Task: among 9 crystals of three elements, find one whose volume per atom is 14.72 Å³, within 0.50 Å³. Candidates are computed one after another. We use PBE in VASP. The following table shows the mean atomic mass for each candidate. These values are known in advance.

```
candidate	mean atomic mass (u)
Hf3AlN4 (Cmmm)	77.3
Au2TeS3 (F222)	103.0
MgSi3N (P4mm)	24.5
HfGa2Te3 (I4/mmm)	116.8
InMoSe3 (P-6m2)	89.5
Nb2WSe5 (Cmcm)	95.6
Ga2PdS2 (P4mm)	62.0
KNbAl4 (F-43m)	40.0
InAg2F5 (P6/mmm)	53.2
```

The choice rests on earlier results for crystals of three elements. There, a higher mean atomic mass mostly comes with a larger volume per atom. We start with HfGa2Te3. The result is 35.43 Å³. Too high. The next candidate needs a lower mean atomic mass. We take KNbAl4, at 40.0 u. The result is 19.09 Å³. This is too high. So a crystal with a lower mean atomic mass comes next. That is MgSi3N, with a mean atomic mass of 24.5 u. It gives 14.31 Å³. This crystal is the one we were looking for. The search ends.